We look for the pressure at which Cr3MoO8 (Cmmm) has a lattice parameter a of 6.385 Å (to within 0.003 Å), using PBE in VASP. Runs can be performed at 0, 1.5, 3 and 6 GPa, but not at any intermediate setting.

At 3 GPa, the first result is 6.357 Å. The value we have is too low, and pressure usually shortens the lattice parameters. This places the next run at 0 GPa, which returns 6.387 Å. The result falls within the tolerance, and no further runs are needed.